Task: find which of 11 crystals that contain boron has an effective electron mass of 0.29 mₑ, within 0.04 mₑ. The effective electron mass is calculated for one candidate at a time, with LDA in SIESTA 5.4.2. The crystal structures were relaxed beforehand with r2SCAN.

The table lists the minimum direct gap for each candidate, from earlier calculations.

| candidate | minimum direct gap (eV) |
|---|---|
| Si2BP (I-42d) | 0.305 |
| Sc2Al3BN6 (Cm) | 2.955 |
| AlBN2 (Pca2_1) | 4.466 |
| Sc3In4BN8 (P3m1) | 0.563 |
| SrAl2B2O7 (R32) | 4.603 |
| Y2In3BN6 (Cm) | 0.865 |
| BaAl2B2O7 (R32) | 4.651 |
| Sc2AlBN4 (Pm) | 1.965 |
| AlIn2BN4 (Pm) | 1.104 |
| AlGa2BN4 (Pm) | 3.107 |
| ScAl3B4N8 (Pm) | 2.308 |

Earlier results for crystals that contain boron show that a larger minimum direct gap mostly goes with a larger effective electron mass. This guides the choice.

First candidate: BaAl2B2O7. Its effective electron mass is 0.54 mₑ. Above target. Next candidate: AlGa2BN4, whose minimum direct gap is smaller at 3.107 eV. Result: 0.34 mₑ. A straight line through the last two results puts the target at a minimum direct gap of about 2.721 eV. Of those left, Sc2Al3BN6 comes nearest (2.955 eV). It gives 1.33 mₑ. Sc2Al3BN6 breaks the rule of thumb. Its result is further from the target, so the minimum direct gap alone is not enough. The search continues. Since the value is too high, we move to a smaller minimum direct gap. The candidate is Si2BP (0.305 eV), which gives 0.31 mₑ. This crystal fits the target 0.29 mₑ. The search ends here, after four runs.